Screening of crystals of space group P-3m1 by net spin moment per atom

The aim is to find, among 12 crystals of space group P-3m1, one with a net spin moment per atom of 2.0 μB within 0.1 μB. Candidates are calculated one after the other with PBE in VASP 6.6.1.

For each candidate, the density of states near the Fermi level from earlier calculations is given in the table.

<table>
<tr><th>candidate</th><th>DOS within 0.2 eV of the Fermi level (states/eV per atom)</th></tr>
<tr><td>NiCu3Ru2</td><td>1.07</td></tr>
<tr><td>FePd2</td><td>0.81</td></tr>
<tr><td>TiSn</td><td>0.95</td></tr>
<tr><td>Fe2Ni</td><td>1.22</td></tr>
<tr><td>Eu2O3</td><td>1.57</td></tr>
<tr><td>LaTiAl2O6</td><td>0.37</td></tr>
<tr><td>FeCo5</td><td>1.09</td></tr>
<tr><td>ZrVPb2S6</td><td>0.31</td></tr>
<tr><td>NbMnP2</td><td>0.58</td></tr>
<tr><td>ScFeAu2O4</td><td>0.41</td></tr>
<tr><td>CrPtSe2</td><td>0.70</td></tr>
<tr><td>Zr2CrCN2</td><td>0.27</td></tr>
</table>

Among crystals of space group P-3m1, a higher density of states near the Fermi level has mostly gone with a larger net spin moment per atom in earlier results, and the search uses this as a guide.

For the first candidate, NiCu3Ru2, the net spin moment per atom comes out as 0.1 μB.

Being below the target, this calls for a higher density of states near the Fermi level. Eu2O3, at 1.57 states/eV per atom, gives 2.4 μB.

This is too high, so a crystal with a lower density of states near the Fermi level is next: Fe2Ni, with a density of states near the Fermi level of 1.22 states/eV per atom. It gives 2.0 μB.

This crystal satisfies the tolerance and is the one looked for, and the search concludes after three runs.